What biaxial strain in the (001) plane brings the minimum direct gap of TiBrN (Pmmn) to 1.435 eV? We accept anything within 0.009 eV and find it with HSEsol calculations in VASP. Before any of this, the structures had already been relaxed with PBE+D3(BJ). Keep in mind that runs are possible only at -1.5, -0.75, 0, +0.75 and +1.5 %, and at no other setting.

Starting at −1.5 %, we get 1.575 eV. Starting at the edge of the available settings gave a value above what we want. Nothing lies past that edge, so the search can only continue inward, with 0 %. That run gives 1.480 eV.

If we draw a straight line through the last two points, it hits the target near +0.71 %. So we run at +0.75 %, the closest available setting, and get 1.438 eV. That is within the tolerance, and the search stops after three runs.